Among 11 crystals of space group P4/mmm, we are looking for one whose Young's modulus is 202.7 GPa, to within 10.0 GPa. Each candidate is calculated in turn with SevenNet-l3i5+D3(BJ) in SevenNet 0.13.0.

For each candidate, the volume per atom is already known from earlier calculations. The values are collected in the following table.

<table>
<tr><th>candidate</th><th>volume per atom (Å³)</th></tr>
<tr><td>TiSnPb2O6</td><td>13.0</td></tr>
<tr><td>CsN3</td><td>22.8</td></tr>
<tr><td>Ba2TaAlO6</td><td>13.0</td></tr>
<tr><td>RbHf2AlS6</td><td>24.9</td></tr>
<tr><td>Ba2ZrSnO6</td><td>14.8</td></tr>
<tr><td>Sr2TiMnO6</td><td>11.6</td></tr>
<tr><td>KN3</td><td>17.2</td></tr>
<tr><td>RbN3</td><td>19.6</td></tr>
<tr><td>LaAl2BiO6</td><td>10.8</td></tr>
<tr><td>NaSn2BiO6</td><td>13.3</td></tr>
<tr><td>Ca2TaAlO6</td><td>11.7</td></tr>
</table>

For crystals of space group P4/mmm, earlier results point to an opposite trend: a larger volume per atom mostly means a lower Young's modulus. That trend guides our choice.

Starting with Ba2TaAlO6, we find a Young's modulus of 251.3 GPa. Too high. The next candidate should have a larger volume per atom, so we pick Ba2ZrSnO6, with 14.8 Å³, and get 231.6 GPa. From a straight line through the previous two results, the target should sit at a volume per atom near 17.4 Å³. The best match left is KN3, whose volume per atom is 17.2 Å³, and it gives 18.8 GPa. So the search ends without a match. Going by the results so far and the rule that guided the search, the crystal we want should have a volume per atom between 14.8 Å³ and 17.2 Å³, but none of the untried candidates falls in that range. The closest result was that of Ba2ZrSnO6, at 231.6 GPa.